Determination of the pressure that sets the minimum direct gap of AlGa2AsP2 (P3m1)

This section determines the pressure for which AlGa2AsP2 (P3m1) has a minimum direct gap of 2.175 eV, with a tolerance of 0.010 eV. The calculations were done with GPAW at the SCAN level. Only the settings 0, 2, 4 and 6 GPa can be run.

A first calculation at 0 GPa yields 1.874 eV.

Because the first run was made at an end setting and gave a value below the target, the search can continue on one side only. The next run uses 2 GPa and gives 2.018 eV.

The linear estimate is 4.2 GPa. The next run is therefore at 4 GPa, and it gives 2.103 eV.

A straight line through the last two runs reaches the target at about 5.7 GPa. The nearest available setting is 6 GPa, which gives 2.172 eV.

The deviation from the target is within the tolerance, which ends the search.